### Finding the biaxial strain in the (111) plane that sets the maximum atomic spin moment of YFe2 (cubic Laves)

The maximum atomic spin moment of YFe2 (cubic Laves) should come to 1.79 μB, give or take 0.01 μB. We vary the biaxial strain in the (111) plane and compute the maximum atomic spin moment with PBE in VASP 6.6.1. The search is limited to -4.5, -3, -1.5 and 0 %. Runs at other settings are not possible.

Starting at 0 % yields 1.94 μB. After a first run at the end of the range that came out too high, only one direction is left. −3 % gives 1.85 μB.

The linear estimate is about −5.0 %. We use −4.5 %, the nearest setting, and obtain 1.79 μB. This is within the tolerance, so the search ends.